# A target effective hole mass among crystals of three elements

Among 8 crystals of three elements, we look for an effective hole mass of 0.4 mₑ, within 0.1 mₑ. Calculations with RPBE in GPAW handle one candidate at a time. These calculations start from structures relaxed with PBE. For each candidate, the band gap comes from earlier calculations. They are listed below.

```json
[
  {"candidate": "SiGeO4", "structure": "Pmn2_1", "band gap (eV)": 2.615},
  {"candidate": "SiCO4", "structure": "C222_1", "band gap (eV)": 6.637},
  {"candidate": "Sc2AlN3", "structure": "Immm", "band gap (eV)": 0.583},
  {"candidate": "ZrSiC2", "structure": "P3m1", "band gap (eV)": 0.480},
  {"candidate": "Sc3InO6", "structure": "Cm", "band gap (eV)": 3.552},
  {"candidate": "Al3InO6", "structure": "Cm", "band gap (eV)": 2.642},
  {"candidate": "Sc2GaN3", "structure": "Immm", "band gap (eV)": 0.933},
  {"candidate": "Mg3ZnO4", "structure": "Imm2", "band gap (eV)": 2.560}
]
```

Earlier results for crystals of three elements show a pattern. Those with a larger band gap mostly have a larger effective hole mass. That helps steer the search.

Starting with Sc3InO6, we get 2.8 mₑ.

That is too high, so the next candidate should have a smaller band gap. The choice is Sc2GaN3, whose band gap is 0.933 eV. It gives 0.4 mₑ.

This crystal is the one the search was looking for.